YSc2InN4 (Pmm2): setting the density by biaxial strain in the (001) plane

For YSc2InN4 (Pmm2), the question is which biaxial strain in the (001) plane gives a density of 5.52 g/cm³, to within 0.01 g/cm³. It is answered with SevenNet-0 calculations in SevenNet. The choice of setting is confined to 0, +0.8, +1.6 and +2.4 %.

The first run, at 0 %, gives 5.69 g/cm³. With the result too high and given that stretching a crystal usually lowers its density, the search moves to +0.8 %: 5.63 g/cm³. From the last two runs, a linear estimate places the target at roughly +2.27 %. The run at +2.4 %, the nearest setting, yields 5.52 g/cm³. That is close enough to 5.52 g/cm³, and the search finishes here.